The search looks among 9 crystals of three elements for one with a minimum direct gap of 2.55 eV ± 0.20 eV. Candidates are calculated one by one with RS-DDH in the unnamed plane-wave code. All calculations used structures relaxed beforehand with r2SCAN.

Known values of mean atomic mass for all candidates:

```
candidate                  mean atomic mass (u)
ZnGeO3 (R-3)                              37.20
BaSnO3 (cubic perovskite)                 60.81
AuBS2 (I-42d)                             67.97
SrMgO2 (Cmcm)                             35.98
SrZnO2 (Cmcm)                             46.25
MgAl2O4 (spinel)                          20.32
Ag3AsO4 (R3c)                             57.82
Ag3PO4 (R3c)                              52.32
BaTiO3 (Amm2)                             46.64
```

The search draws on a trend seen earlier for crystals of three elements: a higher mean atomic mass mostly comes with a smaller minimum direct gap.

1. For Ag3PO4, the first candidate, the minimum direct gap comes out at 2.83 eV.
2. To bring the value down, BaSnO3 is chosen for its higher mean atomic mass of 60.81 u. It yields 3.49 eV.
3. For BaSnO3, the rule of thumb fails: the result moved away from the target. The mean atomic mass alone does not settle the matter, so the search goes on. Since the value is above the target, the next candidate has a higher mean atomic mass: AuBS2 at 67.97 u, giving 2.46 eV.

This is the crystal the search was looking for.